## Setting the strain along a shortest lattice vector under uniaxial stress to reach a target band gap in GeSb2Te2Se2 (single layer)

At which strain along a shortest lattice vector under uniaxial stress does the band gap of GeSb2Te2Se2 (single layer) come to 0.314 eV, within 0.005 eV? We answered this with rVV10 calculations in the unnamed plane-wave code. Only -1.5, -0.75, 0, +0.75 and +1.5 % are available as settings for the runs.

Starting at 0 %, we obtain 0.351 eV. Too high. The next run, at +1.5 %, shows which way to go: it gives 0.279 eV. A straight line through the last two runs points to about +0.77 %. The run at +0.75 %, the nearest setting, gives 0.316 eV. The result is close enough to 0.314 eV, so no further runs were needed.

The following table gives every run, in the order in which it was carried out.

```
strain (%)	band gap (eV)
0	0.351
1.5	0.279
0.75	0.316
```